### A search among crystals that contain aluminium for a chosen estimated Vickers hardness

This section describes a search among 9 crystals that contain aluminium for an estimated Vickers hardness of 4.5 GPa, allowing 0.1 GPa. Candidates are calculated one at a time with SevenNet-l3i5+D3(BJ) in SevenNet. The table below lists the volume per atom of each candidate, as known from earlier calculations.

```
candidate            volume per atom (Å³)
AlIn3Sb4 (Cm)                        33.5
AlAs (zinc blende)                   22.8
Al4SbAs2P (Amm2)                     23.7
AlGa2InSbAs3 (Cm)                    25.9
AlAs (wurtzite)                      22.8
Al4SbAs3 (P3m1)                      24.3
AlIn2As3 (P3m1)                      26.6
InAlSb2 (I-42d)                      31.9
Al5Ga2InSb4As4 (P1)                  26.9
```

Among crystals that contain aluminium, a larger volume per atom mostly goes with a lower estimated Vickers hardness, as earlier results show. This tells us which candidates to try first.

Our first calculation is for InAlSb2, and the result is 2.2 GPa.

To raise the value, the next candidate is Al4SbAs2P, with a smaller volume per atom, namely 23.7 Å³. Its result is 4.2 GPa.

We are below the target, so a crystal with a smaller volume per atom comes next. For AlAs (zinc blende), with 22.8 Å³, the value is 4.5 GPa.

The result agrees with the target within the tolerance, so the search ends with this crystal.